The aim is to find the strain along [001] under uniaxial stress at which MgSe (rock salt) has a band gap of 2.322 eV, to within 0.010 eV. Calculations use r2SCAN in the unnamed code. The choice of setting is limited to 0, +1.2, +2.4 and +3.6 %.

A first calculation at 0 % yields 2.478 eV.

The search started at an end of the range. That result is too high. The remaining settings all lie on one side. We run +2.4 % next and obtain 2.326 eV. The target is met within the tolerance, and the search is complete.